Our target is a volume per atom of 29.32 Å³, with a tolerance of 0.20 Å³. The candidates are 12 crystals of space group R3m that contain arsenic. We compute their volumes per atom one by one with SevenNet-0 in SevenNet. For all candidates, the mean atomic mass is known in advance. The values are as follows.

```
candidate    mean atomic mass (u)
Al5SbAs2P2                     47
BiAs                          142
Al7Sb2As2P3                    48
AlGa4SbAs4                     73
Ga5Sb2As2P                     77
Al3Ga2As4P                     55
GaInSbAs                       95
GaIn4AsP4                      73
AlGaSbAs                       73
Ga5SbAs2P2                     68
In5SbAs2P2                     91
Al4SbAs3                       57
```

For crystals of space group R3m that contain arsenic, earlier results link the mean atomic mass to the volume per atom. A higher mean atomic mass mostly comes with a larger volume per atom. The search follows this trend.

We start with AlGa4SbAs4. The calculation gives 24.83 Å³.

The result falls short of the target. The next candidate should have a higher mean atomic mass. We take BiAs, whose mean atomic mass is 142 u, and obtain 29.19 Å³.

The tolerance is met. We have found the crystal after two runs.